### Matching the volume per atom of Si3Ge2SnC2 (Cm) to a target by changing the strain along [100] under uniaxial stress

The aim is to find the strain along [100] under uniaxial stress at which Si3Ge2SnC2 (Cm) has a volume per atom of 17.32 Å³, to within 0.02 Å³. Calculations use PBE in GPAW. The choice of setting is limited to -2, -1, 0, +1 and +2 %.

The first run, at +1 %, gives 17.21 Å³. The value so far is too low. Since stretching a crystal usually gives it more volume, the next setting is +2 %. It gives 17.32 Å³. This is within the tolerance, so the search ends.